**Reaching a wanted mean nearest-neighbour distance in TaSbO5 (Cmcm): a scan of the pressure**

Using PBE in Quantum ESPRESSO, we search for the pressure that gives TaSbO5 (Cmcm) a mean nearest-neighbour distance of 1.878 Å, within 0.002 Å. At settings other than 0, 1.5, 3, 4.5 and 6 GPa, no runs could be done.

The search begins at 0 GPa, and the result there is 1.909 Å.

Up to this point the value was too high. It is known that pressure usually brings the atoms closer together, so the search moved to 3 GPa and obtained 1.892 Å.

A straight line through the last two runs reaches the target at about 5.5 GPa. The nearest available setting is 6 GPa, which gives 1.878 Å.

The difference from the target is within the tolerance, and the search was complete after three runs.